The aim is to find the strain along [001] under uniaxial stress at which the volume per atom of InSb (zinc blende) reaches 36.95 Å³ within 0.02 Å³. Each run uses optB88-vdW in SIESTA 5.4.2. Only the settings -2, -1, 0, +1 and +2 % are available for calculation.

Starting at 0 %, the result is 36.84 Å³. The last result was too low. The relevant physical fact is that stretching a crystal usually gives it more volume. Accordingly, +1 % was chosen next. This run gave 36.96 Å³. The deviation from 36.95 Å³ is within the tolerance. In total, the search took two runs.